### Tuning the electron affinity of Sb2S3 (single layer) through the share of S replaced by Se

This search targets an electron affinity of 4.14 eV (within 0.01 eV) for Sb2S3 (single layer) by varying the share of S replaced by Se. All runs use HSE06@PBE in GPAW. Before these calculations, I relaxed the crystal structures with a different method, PBE. Only the settings 0, 50, 83.3 and 100 % could be computed, so the answer has to be chosen from among them.

I start at 100 % and obtain 4.22 eV. I began at an extreme of the setting range and obtained a value above the target. That left settings on one side only, and I continued with 83.3 %, which yielded 4.14 eV. This is close enough to 4.14 eV to meet the tolerance, and I stopped there.